For CuAuSn2 (P-6m2), the strain along [1-100] under uniaxial stress was varied to bring the volume per atom to 20.32 Å³, within 0.01 Å³. Each run was a PBEsol calculation in VASP 6.6.1. We were able to run the calculations at -3, -2, -1 and 0 % and at no other settings.

The search began at 0 %, with a result of 20.36 Å³. At this point the value was too high. From physics, stretching a crystal usually gives it more volume. Following this, -2 % was run next and gave 20.24 Å³. A linear estimate from the last two runs put the target at about -0.7 %. The closest setting available was -1 %, and the run there gave 20.30 Å³. Although the target of 20.32 Å³ fell between the results of -1 % and 0 %, neither of these neighbouring settings came within the tolerance, so the search found no setting. The nearest result was 20.30 Å³, obtained with -1 %. Linear interpolation placed the target at roughly -0.7 %.

For reference, the runs from this section were collected in the following table in the order they were made.

| strain (%) | volume per atom (Å³) |
|---|---|
| 0 | 20.36 |
| -2 | 20.24 |
| -1 | 20.30 |